For GaInP2 (I-42d), we search for the biaxial strain in the (001) plane that brings the band gap to 0.65 eV, accepting any result within 0.02 eV. All runs use rev-vdW-DF2 in CP2K. All calculations start from structures previously relaxed with PBEsol. Runs are available at -3, -1.5, 0, +1.5 and +3 % and at no other settings.

Starting at 0 %, we get a result of 1.04 eV. That is above the target. To learn which way to go we need a second point, and at +1.5 % the result is 0.84 eV. Fitting a straight line through the last two runs, we expect the target near +2.9 %. The closest setting available is +3 %, and there the result is 0.65 eV. The result is close enough to the target of 0.65 eV, and no further runs are needed.